Finding the pressure that gives LuH2 (fluorite) a chosen lattice parameter a

Calculations with LDA in VASP are used to find out at which pressure the lattice parameter a of LuH2 (fluorite) equals 4.89 Å, within 0.01 Å. Only the following settings are available for runs: 0, 2, 4 and 8 GPa.

The first run, at 0 GPa, gives 4.92 Å. Here pressure usually shortens the lattice parameters. With the value so far too high, that places the next run at 4 GPa, and the result there is 4.86 Å. Drawing a straight line through the last two results, we expect the target near 2.0 GPa. We run at 2 GPa, the closest setting available, and obtain 4.89 Å. This result is close enough to the target of 4.89 Å, and we stop here after three runs.